We require the biaxial strain in the (001) plane that brings the strain normal to the plane of TaNbAl2N4O2 (P1) to −1.11 % (tolerance 0.20 %). Runs were made with SevenNet 0.13.0 at the SevenNet-l3i5+D3(BJ) level. For this study, calculations are possible at -2, -1, +1 and +2 % and at no other setting.

The first run, at −1 %, gives 1.09 %.

The result stands too high, and a crystal that is stretched in a plane usually gets thinner across it. On that basis +1 % is chosen next and gives −1.14 %. +1 % gives −1.14 %, which satisfies the target. In total, two runs were needed.